### Which of the crystals of space group R3m has the wanted elastic constant C12

Question: which of 15 crystals of space group R3m has an elastic constant C12 of 66 GPa, within 4 GPa? Method: MACE-MPA-0 in MACE, one candidate per run.

The mean nearest-neighbour distances of the candidates come from earlier calculations. They are as follows.

\begin{tabular}{lr}
\hline
candidate & mean nearest-neighbour distance (Å) \\
\hline
TiGe2SnO6 & 1.9566 \\
Al3GaIn3As7 & 2.5343 \\
In5As2P2N & 2.4786 \\
Ti2NiPtSn2 & 2.5846 \\
HfTiPb2O6 & 2.0715 \\
Li4ZnAg2Si & 2.6278 \\
TlCdSbS & 2.7265 \\
Al4GaSb2As3 & 2.5168 \\
Co2Cu4Pt & 2.5517 \\
GaSbAsP & 2.5215 \\
HfSi4C5 & 1.9257 \\
ZnAlSeN & 2.0973 \\
Al7GaCu4 & 2.5032 \\
ZnAlSbSe & 2.5298 \\
Al3Ga4InAs8 & 2.4899 \\
\hline
\end{tabular}

Earlier results for crystals of space group R3m show that a larger mean nearest-neighbour distance mostly goes with a lower elastic constant C12. This guides the choice of candidates.

Starting with Li4ZnAg2Si gives 29 GPa. The result is below the target. The next candidate should have a smaller mean nearest-neighbour distance. In5As2P2N, at 2.4786 Å, gives 49 GPa. This is too low. A crystal with a smaller mean nearest-neighbour distance is next: ZnAlSeN, with 2.0973 Å. It gives 68 GPa. That is close enough to 66 GPa. This crystal is the one looked for.